This entry searches 8 crystals of space group Cm for one whose minimum direct gap is 1.5 eV to within 0.1 eV. Candidates are calculated one after another with PBE, using SIESTA. Atomic positions and cells were taken from a prior relaxation with PBEsol.

The mean atomic mass of every candidate is already known and is listed below.

```
candidate	mean atomic mass (u)
Al2SbAs	63
ScAlGa2O6	31
Ga5SbAs4	77
Sc3AlIn2N6	40
Ga2SiGeO7	32
Al4GaInN6	31
Y2HfGeO7	49
Sc3GaP4	41
```

Earlier results for crystals of space group Cm show that those with a higher mean atomic mass mostly have a smaller minimum direct gap, and this guides the choice of candidates.

The first candidate is Al4GaInN6, with a calculated minimum direct gap of 2.5 eV.

To bring the result down, a crystal with a higher mean atomic mass is needed, and Sc3AlIn2N6, with a mean atomic mass of 40 u, gives 1.5 eV.

This result lies within the tolerance, and the crystal is the one sought.